At which thickness of a film with (100) faces does the electron affinity of YSc4N5 (I4/m) reach 2.91 eV, within 0.02 eV? Calculations with r2SCAN in VASP 6.6.1 answer this question. Calculations can only be run at 3.6, 7.2, 10.8 and 14.4 Å.

Starting at 3.6 Å, the calculation yields 2.35 eV.

A value that is too low, from a first run at an extreme setting, leaves settings on one side only. Next in line was 7.2 Å, which gave 2.56 eV.

Still short of the target after a step in the right direction, the search moves on to 10.8 Å, which gives 2.91 eV.

That is close enough to 2.91 eV, so the search stops after three runs.

For reference, the complete set of runs is tabulated here in chronological order.

<table>
<tr><th>thickness (Å)</th><th>electron affinity (eV)</th></tr>
<tr><td>3.6</td><td>2.35</td></tr>
<tr><td>7.2</td><td>2.56</td></tr>
<tr><td>10.8</td><td>2.91</td></tr>
</table>